For Ti2Al3RhRu4 (P4mm), the mean nearest-neighbour distance is to be brought to 2.5266 Å, within 0.0030 Å, by choice of biaxial strain in the (110) plane. Each run is a calculation with PET-OMAD-S in UPET 0.3.1. Admissible settings: -2.25, -1.5, -0.75 and 0 %. No intermediate values can be computed.

The search begins at 0 %, where the value is 2.5827 Å. With the value too high, the next setting is chosen on the side indicated by physics: stretching a crystal usually moves its atoms apart. This gives −1.5 %, with the result 2.5446 Å.

Fitting a straight line to the last two runs gives roughly −2.21 %. The closest setting is −2.25 %, where the value is 2.5255 Å. The result lies within the tolerance, and the search stops here, after three runs.

The complete sequence of runs is given in the following table.

```
strain (%),mean nearest-neighbour distance (Å)
0,2.5827
-1.5,2.5446
-2.25,2.5255
```